This search looks for the biaxial strain in the (100) plane at which the density of RuWO5 (Amm2) equals 6.884 g/cm³, with a tolerance of 0.020 g/cm³. The calculations are done with PBEsol in the unnamed plane-wave code. Calculations are available only at -1.5, -0.75, 0, +0.75 and +1.5 %.

The search begins at 0 %, which gives 6.783 g/cm³. The current result is too low, and stretching a crystal usually lowers its density. This points to -1.5 % as the next setting. The run there gives 6.979 g/cm³. A straight line through the last two runs reaches the target at about -0.77 %. The nearest available setting is -0.75 %, which gives 6.880 g/cm³. With the target at 6.884 g/cm³, the result falls within the tolerance. The search therefore stops.